## Matching a wanted transverse speed of sound within a set of crystals of two elements

The target is a transverse speed of sound of 1.290 km/s, within 0.070 km/s. There are 12 crystals of two elements to choose from. Each is calculated in turn with PET-OMAD-S in UPET 0.3.1. Earlier calculations give the mean nearest-neighbour distance of each candidate. The table lists these values.

| candidate | structure | mean nearest-neighbour distance (Å) |
|---|---|---|
| Si7Sn | P3m1 | 2.3845 |
| PdIr3 | Cu3Au type | 2.7130 |
| W6C5 | C2/m | 2.1422 |
| CsI | CsCl type | 3.8989 |
| NbW2 | cubic Laves | 2.7788 |
| TiW2 | I4/mmm | 2.6987 |
| Ag3Pt | P6_3/mmc | 2.8167 |
| OsSe2 | Pa-3 | 2.4646 |
| BSb | zinc blende | 2.2617 |
| MoO3 | ReO3 type | 1.8955 |
| NbAl | Cmmm | 2.8138 |
| NbMo | P2_1/m | 2.7395 |

For crystals of two elements, earlier results link the mean nearest-neighbour distance and the transverse speed of sound. A larger mean nearest-neighbour distance mostly means a lower transverse speed of sound. The choice of candidates follows this rule. The search begins with PdIr3. Its transverse speed of sound is 2.861 km/s. The result is above the target. The next choice is Ag3Pt, with a larger mean nearest-neighbour distance of 2.8167 Å. It gives 1.888 km/s. Since the value is too high, we move to a larger mean nearest-neighbour distance. The candidate is CsI (3.8989 Å), which gives 1.311 km/s. This matches the target of 1.290 km/s. The search stops with this crystal.